### Search among crystals that contain cadmium for a target longitudinal speed of sound

We searched 14 crystals that contain cadmium for one with a longitudinal speed of sound of 3.28 km/s (within 0.08 km/s). Candidates were calculated one after another with LDA in Quantum ESPRESSO 7.5. The mean atomic mass was already known for every candidate and is listed below.

```
candidate           mean atomic mass (u)
CdS (wurtzite)                        72
Ba3Zn2Cd (P-3m1)                     109
CdPb2S3 (P-3m1)                      104
Be3CdSe3S (R3m)                       51
BaCd3F8 (Pm-3m)                       52
BeCd2Te2Se (P3m1)                     95
Ba3CdO4 (Pm-3m)                       74
Ba3CdF8 (Pm-3m)                       56
ScCd (CsCl type)                      79
CdTe (wurtzite)                      120
Ti3CdC (Pm-3m)                        54
MgCd2Te2Se (P3m1)                     97
ZnCd2HgTe4 (P-4m2)                   125
Cd2TeSe (P3m1)                       108
```

The choice followed earlier results for crystals that contain cadmium, in which a higher mean atomic mass was mostly accompanied by a lower longitudinal speed of sound.

1. A first calculation for MgCd2Te2Se gave 3.53 km/s.
2. Since the result was too high, we chose CdPb2S3, with a higher mean atomic mass (104 u). Its result was 3.86 km/s.
3. The result of CdPb2S3 moved away from the target despite its mean atomic mass, so the rule of thumb did not hold here. We continued. Since the result was too high, we chose CdTe, with a higher mean atomic mass (120 u). Its result was 3.31 km/s.

So this was the crystal in question, found after three runs.